Problem: at which pressure does the lattice parameter a of CeIr5 (P6/mmm) reach 5.19 Å, to within 0.01 Å? We answer this with r2SCAN calculations in the unnamed code. Keep in mind that calculations are available only at 0, 5, 10, 15 and 20 GPa, so the answer has to be one of these settings.

A first run at 15 GPa gives 5.16 Å. So far the result is too low. Recall that pressure usually shortens the lattice parameters. Following that, we try 5 GPa next and obtain 5.22 Å. A straight line through the last two runs reaches the target at about 10.0 GPa. The nearest available setting is 10 GPa, which gives 5.19 Å. The target is met within the tolerance, and the search is complete.

To close, the table shows all runs in the order in which they were made.

```
pressure (GPa)  a (Å)
15               5.16
5                5.22
10               5.19
```